Which strain along [111] under uniaxial stress gives Li2Se (antifluorite) a lattice thermal conductivity at 300 K of 11.8 W/(m K) within 0.1 W/(m K)? Runs with PBEsol in GPAW answer this. Runs are possible only at -2, -1, 0, +1 and +2 %.

First run at 0 % gives 11.2 W/(m K).

Too low. One run does not show which way to go, so a second run at -1 %: 11.6 W/(m K).

Right direction, not far enough. Next -2 %: 11.8 W/(m K).

That matches 11.8 W/(m K) within tolerance, and the search stops here, after three runs.

Each run above, listed in sequence:

| strain (%) | lattice thermal conductivity at 300 K (W/(m K)) |
|---|---|
| 0 | 11.2 |
| -1 | 11.6 |
| -2 | 11.8 |